For TaVN2 (P-6), we search for the share of V replaced by Nb that gives a volume per atom of 10.74 Å³ within 0.05 Å³, calculating each setting with LDA in SIESTA. Keep in mind that calculations are available only at 0, 33.3, 66.7 and 100 %, so the answer has to be one of these settings.

A first run at 0 % gives 10.11 Å³.

A value that is too low at an extreme setting leaves only one direction open. Accordingly, 66.7 % was examined next, and it gave 10.77 Å³.

The result lies within the tolerance, and we are done.